## Biaxial strain in the (10-10) plane as a control on the density of Ba2SrSi6 (P-3m1)

The aim here is to find the biaxial strain in the (10-10) plane at which Ba2SrSi6 (P-3m1) attains a density of 4.033 g/cm³, to within 0.007 g/cm³. The density is computed with PET-OMAD-S in UPET 0.3.1. No settings other than -1.5, -0.75, 0, +0.75 and +1.5 % were considered in the runs.

Starting at 0 %, the result is 4.102 g/cm³. The current value is too high, and the physics offers a clear guide here: stretching a crystal usually lowers its density. Following this, the search turns to +0.75 %, where the value is 4.067 g/cm³. Fitting a straight line to the last two results gives an estimate of about +1.48 %. The nearest available choice is +1.5 %, where the calculation returns 4.033 g/cm³. The value falls within the tolerance, and the search stops here, having used three runs.